The bulk modulus of Si (diamond) should come to 71.3 GPa, within 0.7 GPa. The share of Si replaced by Ge that achieves this is sought with PET-OMAD-S in UPET. The available settings are 0, 37.5, 62.5, 75 and 100 %, and nothing in between can be run.

At 0 %, the first result is 87.8 GPa. Already at an end of the range, the first run gave a value that is too high. That leaves settings on one side only. Next is 37.5 %, which gives 79.6 GPa. From the last two runs, a linear estimate gives roughly 75 %. 75 % is the nearest setting on offer, and it yields 70.0 GPa.

The target lies between the results at 37.5 % and 75 %. So 62.5 %, between them, comes next. It gives 71.7 GPa. With 71.7 GPa, the run at 62.5 % meets the target. This took four runs in all. Exactly 71.3 GPa lies at about 65.4 %, interpolating between runs.

Below, each run from the text above appears in sequence.

| share replaced (%) | bulk modulus (GPa) |
|---|---|
| 0 | 87.8 |
| 37.5 | 79.6 |
| 75 | 70.0 |
| 62.5 | 71.7 |